Calculations with PET-OMat-S, performed in UPET 0.3.1, are used to find the biaxial strain in the (001) plane that brings the volume per atom of Zn3CdTe4 (Cm) to 30.664 Å³ within 0.040 Å³. The set of settings for which runs are possible is limited to -2.25, -1.5, -0.75 and 0 %.

The initial run is performed at -2.25 % and gives 30.402 Å³. It is known that stretching a crystal usually gives it more volume. With the value so far too low, -0.75 % was therefore calculated next, giving 30.910 Å³.

The straight line through the two latest values crosses the target at roughly -1.48 %. Accordingly, -1.5 % is chosen as the nearest available setting, and 30.660 Å³ is obtained. This result meets the target within the tolerance. The search was accordingly concluded, three runs having been made in all.